Out of 8 crystals of space group P-3m1, one is sought whose density of states near the Fermi level equals 1.3 states/eV per atom within 0.1 states/eV per atom. The density of states near the Fermi level is computed candidate by candidate with PW91 in FLEUR. All calculations start from structures that had been relaxed with r2SCAN.

The mean atomic mass is already known for every candidate. The table below lists it.

| candidate | mean atomic mass (u) |
|---|---|
| Pt3Mo2 | 155.43 |
| Rh3Mo2 | 100.13 |
| IrMo | 144.09 |
| RuMo | 98.51 |
| PtMo | 145.52 |
| CaZn2Sb2 | 82.87 |
| Zn2CdSb2 | 97.34 |
| Ru3Mo2 | 99.02 |

Earlier results for crystals of space group P-3m1 show that a higher mean atomic mass mostly goes with a higher density of states near the Fermi level. This trend guides the choice of candidates. The calculation begins with Ru3Mo2 and yields 1.0 states/eV per atom. This result is too low. A crystal with a higher mean atomic mass is taken next. This is Rh3Mo2, with a mean atomic mass of 100.13 u, and it gives 1.3 states/eV per atom. It meets the target of 1.3 states/eV per atom within the tolerance. The search ends after two runs.